Objective: find the pressure at which the volume per atom of CaHfAl2O6 (Imm2) reaches 9.314 Å³ within 0.030 Å³. Each run is a PBEsol calculation in VASP. Runs are available only at the following settings: 0, 3, 6, 9 and 12 GPa.

First run: setting 6 GPa, result 9.580 Å³. Because pressure lowers the volume per atom, and the value obtained so far is too high, the search moves to 9 GPa. This run gives 9.448 Å³. The last two results, joined by a straight line, put the target near 12.0 GPa. The run is made at 12 GPa, the closest available setting, and gives 9.325 Å³. The search is terminated: the tolerance is satisfied after three runs.